**The mean nearest-neighbour distance of crystals that contain tin: a screening**

The task: among 12 crystals that contain tin, find a crystal with a mean nearest-neighbour distance of 2.211 Å, within 0.030 Å. VASP with r2SCAN calculates one candidate after another. The table below lists the mean atomic mass of each candidate, which is already known:

```
candidate,structure,mean atomic mass (u)
Cd3SnS4,Pm-3m,73
Cu2SnTe3,Imm2,105
Ge3Sn2Pb4C3,P3m1,110
SnBi2Te4,I-4m2,150
AgAuPd4Sn4,Pm,121
ZrPtSn2Te8,C2/m,129
Hf3SnO8,C222,65
HfSnS4,I-4m2,71
Sr2SnO4,I4/mmm,51
Sn3PbSeS3,Imma,92
HfCuSn,P6_3/mmc,120
Ba3SrSn2O8,Amm2,62
```

Among crystals that contain tin, a higher mean atomic mass mostly goes with a larger mean nearest-neighbour distance, as earlier results show. The search uses this to choose its candidates.

For SnBi2Te4, the first candidate, the calculated mean nearest-neighbour distance is 3.136 Å.

This is too high, so the next candidate has a lower mean atomic mass: Ba3SrSn2O8, with 62 u. It gives 2.216 Å.

So the search ends here, with the crystal it looks for.